The question is which of 8 crystals of four elements reaches an elastic constant C33 of 117 GPa, with a tolerance of 10 GPa. Candidates are calculated individually with PET-OMAD-S in UPET 0.3.1. Earlier calculations give the volume per atom for every candidate, as shown in the following table.

\begin{tabular}{lr}
\hline
candidate & volume per atom (Å³) \\
\hline
Lu2Pt2BiSb (R3m) & 23.2 \\
Zn4CdSe4S (R3m) & 22.8 \\
SrZnCuGe2 (I-4m2) & 18.7 \\
HfTaVN3 (P3m1) & 10.1 \\
YAlIn2N4 (I4/mmm) & 12.1 \\
NaGaSnS4 (I-4) & 25.7 \\
TaVMo2C4 (R3m) & 10.0 \\
Sc2CuGeN4 (P-6m2) & 12.0 \\
\hline
\end{tabular}

The candidates are crystals of four elements. For such crystals of four elements, earlier results link a larger volume per atom with a lower elastic constant C33 in most cases. The choice relies on this link. HfTaVN3 is calculated first and gives 389 GPa. The value exceeds the target, so the search moves to a larger volume per atom. Zn4CdSe4S, at 22.8 Å³, gives 116 GPa. With this result the target of 117 GPa is met, and the search stops after two runs.